This entry tracks the search for the biaxial strain in the (0001) plane that brings the Fermi velocity of Ru (hcp) to 6.80 ×10⁵ m/s, within 0.01 ×10⁵ m/s, using PBEsol calculations in GPAW. We only have calculations at 0, +0.75, +1.5 and +2.25 %, so those are the settings to choose from.

At +0.75 %, the first result is 6.90 ×10⁵ m/s.

The target is lower than that, but one point isn't enough to know which way to go. A run at +1.5 % gives 6.81 ×10⁵ m/s. The run at +1.5 % gives 6.81 ×10⁵ m/s, close enough to 6.80 ×10⁵ m/s. That took two runs in total.